This search aims to find which of 11 crystals that contain zirconium reaches an effective electron mass of 1.439 mₑ, to within 0.050 mₑ. The calculations use r2SCAN in VASP, one crystal after another. The structures themselves were not optimized in this step but had already been relaxed with PBE. Previous calculations supply the starting point here, namely the band gap of each candidate:

```
candidate   structure  band gap (eV)
BaZrAl2O6         R32           3.51
Sr2ZrSi2O8       P4bm           4.40
CaZrSO2        P4/mmm           2.39
ZrHfTiGeO8        I-4           3.56
Mg2ZrSiO6          R3           5.23
Zr3Hf2O10      I4/mmm           3.87
Zr3PtS8          R-3m           0.67
Ba2ZrHfO6      P4/mmm           3.81
KZr2AlO6         Amm2           3.63
ZrHfSiGeO8      I-4m2           5.24
ZrHfGe2O8        Pmmm           1.46
```

Among crystals that contain zirconium, the band gap and the effective electron mass tend to rise together in earlier results, so a larger band gap points to a larger effective electron mass. This helps decide where to look.

1. For CaZrSO2, the first crystal tried, the result is 0.473 mₑ.
2. That is too low, so the next candidate should have a larger band gap: Sr2ZrSi2O8, with 4.40 eV. It gives 0.502 mₑ.
3. Being too low, the result points towards a larger band gap, so ZrHfSiGeO8 is tried next. Its band gap is 5.24 eV, and it yields 1.671 mₑ.
4. Joining the last two results with a straight line points to a band gap of about 5.07 eV. Among those still untried, Mg2ZrSiO6 (5.23 eV) is nearest, and its result is 1.201 mₑ.

The search closes here with nothing found. The results so far, read together with the rule that guided each choice, place the wanted band gap between 5.23 eV and 5.24 eV. No candidate left to try lies in that range, and the closest any result came was ZrHfSiGeO8's 1.671 mₑ.